## Screening films that contain indium by band gap

To find which of 11 films that contain indium comes within 0.08 eV of a band gap of 0.42 eV, I ran PBE in VASP 6.6.1 for one candidate at a time. The mean nearest-neighbour distance for each candidate, from earlier calculations:

| candidate | crystal structure | film | mean nearest-neighbour distance (Å) |
|---|---|---|---|
| ScGaIn2O6(11-20) | P-6m2 | 3.4 Å | 1.970 |
| LiInCdNi(110) | F-43m | 9.0 Å | 2.707 |
| AlInCu2O4(010) | C2/m | 7.7 Å | 1.886 |
| GaInAs2(11-20) | P3m1 | 4.2 Å | 2.483 |
| InPdSn(11-20) | P3m1 | 3.4 Å | 2.648 |
| LuInO3(100) | C2/m | 11.7 Å | 2.156 |
| GaIn2N3(100) | I-4m2 | 3.4 Å | 1.966 |
| InPb(11-20) | R-3m | 7.0 Å | 3.281 |
| In2AsP(11-20) | R3m | 8.6 Å | 2.584 |
| GaInP2(11-20) | R3m | 8.1 Å | 2.411 |
| In5Sb2As3(100) | Imm2 | 6.8 Å | 2.712 |

Earlier results for films that contain indium point to a rule that holds for most of them: a larger mean nearest-neighbour distance goes with a smaller band gap. The candidates were picked on that basis.

For InPb(11-20), the first candidate, the result is 0.00 eV.

Below the target. In5Sb2As3(100) has a smaller mean nearest-neighbour distance, 2.712 Å, and gives 0.47 eV.

In5Sb2As3(100) meets the target with 0.47 eV, after two runs.